It was to be found at which pressure the mean nearest-neighbour distance of Li2HfF6 (P-31m) comes to 2.012 Å, within 0.004 Å. For this, calculations were run with rev-vdW-DF2 in CP2K. The answer has to be looked for among 0, 3, 6 and 9 GPa, since runs are possible at these settings only.

The first run, at 6 GPa, gave 1.961 Å.

So far the value is too low. The next setting, 3 GPa, was picked on the side indicated by the fact that pressure usually brings the atoms closer together, and it gave 1.990 Å.

By a linear estimate through the last two runs, about 0.7 GPa would be needed. At 0 GPa, the nearest setting available, 2.010 Å was obtained.

This lies within the tolerance, and the search was stopped after three runs.

The runs referred to above are summarised in the following table, in the order in which they were performed.

| pressure (GPa) | mean nearest-neighbour distance (Å) |
|---|---|
| 6 | 1.961 |
| 3 | 1.990 |
| 0 | 2.010 |